Finding a crystal with the wanted band gap among crystals that contain silicon

I looked for a crystal among 9 crystals that contain silicon with a band gap of 4.2 eV, give or take 0.1 eV. Each candidate was calculated in turn with PBEsol in CP2K. The crystal structures were relaxed with r2SCAN before these calculations.

This table gives the mean atomic mass of each candidate, known before the search.

| candidate | structure | mean atomic mass (u) |
|---|---|---|
| Ba3Al2Si2 | Immm | 74.59 |
| HfWSi2 | Pmc2_1 | 104.62 |
| Si3N4 | P6_3/m | 20.04 |
| ZnCdSi4O10 | Amm2 | 28.13 |
| HfSiC2 | R3m | 57.65 |
| TiWSi2 | Pmc2_1 | 71.97 |
| RuSi3O8 | Immm | 26.11 |
| Hf2SiSnO8 | Cmmm | 52.65 |
| ZnSiO3 | Imm2 | 28.29 |

Earlier results for crystals that contain silicon show that those with a higher mean atomic mass mostly have a smaller band gap. I used this to guide the choice. I began with HfSiC2 and got 1.2 eV. That is too low, so next is a crystal with a lower mean atomic mass: Si3N4, with 20.04 u. It gives 4.1 eV. This crystal is the match, and the search is finished after two runs.